Which of 12 crystals of space group P3m1 has a Debye temperature of 490.5 K, within 10.0 K? The Debye temperature is calculated for one candidate at a time with MACE-MPA-0 in MACE 0.3.16.

Earlier calculations give the mean nearest-neighbour distance of each candidate:

| candidate | mean nearest-neighbour distance (Å) |
|---|---|
| Al2GaP2N | 2.14 |
| ReWMoO9 | 1.87 |
| Ga6As3P2N | 2.32 |
| TaNb3Cr8 | 2.58 |
| Ge3Sn5Pb4 | 2.79 |
| Zn6TeSe3S2 | 2.44 |
| SiSn3Pb2 | 2.75 |
| AlRhIr | 2.55 |
| AlGaSbAs | 2.55 |
| TiNb2GeC4 | 2.01 |
| AlIn3N4 | 2.07 |
| TiNb3SiC3 | 2.25 |

Earlier results for crystals of space group P3m1 show that those with a larger mean nearest-neighbour distance mostly have a lower Debye temperature. This guides the choice.

The search starts with Zn6TeSe3S2, which gives 260.2 K. This is too low, so the next candidate has a smaller mean nearest-neighbour distance: TiNb2GeC4, with 2.01 Å. It gives 347.4 K. The value is below the target, so ReWMoO9 comes next. Its mean nearest-neighbour distance, 1.87 Å, is smaller, and its result is 496.1 K. This crystal meets the criterion, so no further candidates are checked.